## Selecting from films that contain aluminium by ionisation energy

Given 16 films that contain aluminium, we look for one whose ionisation energy equals 7.00 eV within 0.10 eV, calculating candidates one by one with rSCAN in VASP. All structures had been relaxed with PBEsol before these calculations were made.

From earlier calculations, the candidates have the following band gap:

```
candidate          crystal structure                     film  band gap (eV)
Al2AsP(100)                   Pmn2_1                    7.9 Å          1.541
ScAlN2(11-20)                   R-3m                    9.1 Å          1.280
Sc2Al5N7(110)                      –  11 Å, Sc at the surface          1.835
AlGaSbP(11-20)                   R3m                    8.2 Å          1.102
LiAlO2(11-20)                   R-3m                    5.6 Å          4.101
Sc2AlIn3N6(010)                    –   10 Å, N at the surface          0.640
Al2SbP(11-20)                    R3m                    8.2 Å          1.107
Al5Ga2N7(110)                      –  11 Å, Ga at the surface          2.852
GaAlSb2(11-20)                   R3m                   13.0 Å          0.774
Al3SbAs2(100)                   Imm2                    8.3 Å          1.279
Al2PN(11-20)                    P3m1                    6.9 Å          1.929
AlInAs2(11-20)                   R3m                    8.3 Å          1.449
AlInP2(11-20)                    R3m                    8.0 Å          1.716
Al5B2N7(110)                       –   11 Å, B at the surface          1.728
Al3GaIn2N6(10-10)                  –   9 Å, In at the surface          1.501
Al2O3(0001)                     R-3c                   13.0 Å          5.638
```

Earlier results for films that contain aluminium show that those with a larger band gap mostly have a higher ionisation energy. This guides the choice of the next candidate.

1. The first candidate is ScAlN2(11-20). Its ionisation energy comes out as 3.96 eV.
2. This is too low, so a crystal with a larger band gap is tried next: Al2O3(0001), whose band gap is 5.638 eV. It gives 6.99 eV.

The search therefore ends with this crystal.